**The density of WGeO4 (Pnna) as a function of biaxial strain in the (010) plane**

At which biaxial strain in the (010) plane does the density of WGeO4 (Pnna) reach 6.64 g/cm³, within 0.01 g/cm³? This is answered by calculations with r2SCAN in VASP 6.6.1. The setting can take only the values -1, -0.5, 0, +0.5 and +1 %, and each run uses one of these.

A first calculation at 0 % gives 6.74 g/cm³. The value so far is too high. Since stretching a crystal usually lowers its density, the next setting is +0.5 %, which gives 6.69 g/cm³. A linear estimate gives about +1.00 %. The next run uses the nearest available setting, +1 %, and yields 6.64 g/cm³. This meets the target of 6.64 g/cm³ within the tolerance. The search is complete.